## Which of the crystals that contain magnesium reaches a given minimum direct gap

This part of the data set asks which of 10 crystals that contain magnesium has a minimum direct gap of 3.42 eV, within 0.10 eV. The minimum direct gap is calculated for one candidate at a time with PBE in SIESTA 5.4.2.

The table below lists the formation energy of each candidate, taken from earlier calculations.

| candidate | structure | formation energy (eV/atom) |
|---|---|---|
| MgHfO3 | Cmce | −3.1343 |
| Mg2Cd2HgS5 | P3m1 | −0.9813 |
| MgSnO3 | R32 | −2.1067 |
| Mg6As3P | R-3m | −0.4423 |
| Mg2SeS | P-4m2 | −1.3545 |
| Mg2Cd2HgTe5 | P3m1 | −0.5295 |
| MgZn4O5 | Imm2 | −1.8181 |
| Mg4SiGe | P4/mmm | −0.2034 |
| Mg6TeSeS4 | P3m1 | −1.3267 |
| MgCdW2O8 | P2 | −2.1797 |

Within crystals that contain magnesium, previous results show an opposite trend between the two properties: as the formation energy increases, the minimum direct gap mostly decreases. The next candidate is chosen with this in mind. MgZn4O5 is calculated first, with a result of 1.19 eV. Too low, so the next choice is MgHfO3, whose formation energy is lower (−3.1343 eV/atom). The result is 3.44 eV. The search stops here, since this crystal is the one that was looked for.